The task is to find the biaxial strain in the (001) plane at which Ga4SbAs2P (P-42m) has a mean nearest-neighbour distance of 2.4704 Å, within 0.0010 Å, using PBEsol in GPAW. The choice is limited to 0, +1, +2 and +3 %, since runs are possible only there.

Starting at +3 %, the value is 2.4790 Å.

The value so far is too high. Since stretching a crystal usually moves its atoms apart, the next setting is +2 %, which gives 2.4704 Å. That lies close enough to the target of 2.4704 Å, and the search stops here.